Among 10 crystals of space group Cm, the aim was to find one with a band gap of 2.8 eV, within 0.1 eV. Each candidate was calculated separately with HSE06 in the unnamed plane-wave code. For the geometry, structures that had previously been relaxed with PBEsol were used. The mean atomic mass of each candidate was already known and is listed in the following table.

```
candidate      mean atomic mass (u)
InGe2SbTe5                      113
TiNb2WS8                         56
TiNb2VSe8                        76
Zn4Cd3SnO8                       53
Cd2Cu4Sn2Te7S                   103
ScGa2B3N6                        25
Al3Ga2InP6                       43
Al3GaIn2N6                       39
FeCo3Si2                         48
Y2ScGaN4                         44
```

For crystals of space group Cm, earlier results had shown that a higher mean atomic mass mostly went with a smaller band gap. The next candidate was chosen with this in mind.

I started with FeCo3Si2, which gave 0.0 eV. To bring the value up, a candidate with a lower mean atomic mass was needed. The choice was Al3GaIn2N6, at 39 u, and its result was 2.8 eV. This identified the crystal that had been sought, so no more candidates were checked.